# How to search crystals that contain indium for a target effective hole mass

The task is to pick, from 13 crystals that contain indium, a crystal whose effective hole mass is 0.961 mₑ, give or take 0.060 mₑ. Each candidate is calculated in turn with r2SCAN, using VASP. The atomic positions and cell shapes come from an earlier relaxation with PBEsol.

For each candidate, the minimum direct gap is already known from earlier calculations. The table that follows lists them.

```
candidate   structure  minimum direct gap (eV)
Al5InN6          P2/m                      4.4
Al5InP6            Cm                      2.1
AlIn6As3P4        R3m                      0.7
Y5InN6           P2/m                      1.1
AlGa2InSb4       Pmm2                      0.6
AlInBN3          P2_1                      3.0
Sr2NbInO6      P4/mmm                      2.1
AlGaIn2S6          R3                      1.8
ScInCdO4          R3m                      1.7
AlGaInP3         P3m1                      1.6
NaInGeF6        F-43m                      4.4
KInBrCl          P4mm                      3.3
AlGaInN3         P3m1                      1.1
```

Among crystals that contain indium, a larger minimum direct gap mostly goes together with a larger effective hole mass, as earlier results show. This gives us a useful hint for choosing the next candidate.

Our first choice is AlGaInP3, and the calculation gives 0.275 mₑ.

Too low, so next comes AlInBN3 with a larger minimum direct gap of 3.0 eV, giving 0.953 mₑ.

This falls within the tolerance, so the search is complete after two runs, and this crystal is our answer.